**Determination of the pressure at which NiSi2 (fluorite) reaches a target lattice parameter a**

Objective: find the pressure at which the lattice parameter a of NiSi2 (fluorite) reaches 5.405 Å within 0.005 Å. Each run is a SevenNet-0 calculation in SevenNet 0.13.0. Runs are available only at the following settings: 0, 3, 6 and 9 GPa.

First run: setting 0 GPa, result 5.437 Å. Because pressure usually shortens the lattice parameters, and the value obtained so far is too high, the search moves to 3 GPa. This run gives 5.402 Å. The tolerance is met. No further runs are made.